The question is which of 10 crystals of four elements has a minimum direct gap of 1.506 eV, within 0.050 eV. I calculated the minimum direct gap one candidate at a time with r2SCAN in the unnamed plane-wave code.

Here is the volume per atom for each candidate, taken from earlier calculations:

\begin{tabular}{lr}
\hline
candidate & volume per atom (Å³) \\
\hline
Y2InCu3O6 (C2/m) & 14.8 \\
ScAlGa6N8 (C2/m) & 9.5 \\
Sr2GaSbO6 (P4/mmm) & 12.4 \\
YV2InO8 (I-4) & 11.4 \\
La3Lu3Ga2O10 (Fmm2) & 14.1 \\
BeAg2SnS4 (I-4) & 21.2 \\
YAl6GaO12 (P1) & 10.3 \\
Y3Ga2InN6 (P3m1) & 15.5 \\
CsLiTa2O6 (Fm-3m) & 13.1 \\
Ba2AlSbO6 (P4/mmm) & 12.9 \\
\hline
\end{tabular}

I chose the next candidate using a trend from earlier results: for crystals of four elements, a larger volume per atom mostly means a smaller minimum direct gap.

1. I began with La3Lu3Ga2O10. Its minimum direct gap comes out at 1.085 eV.
2. That is too low. The next candidate has a smaller volume per atom. It is Ba2AlSbO6, at 12.9 Å³, and it gives 1.511 eV.

So this crystal is the answer, after two runs.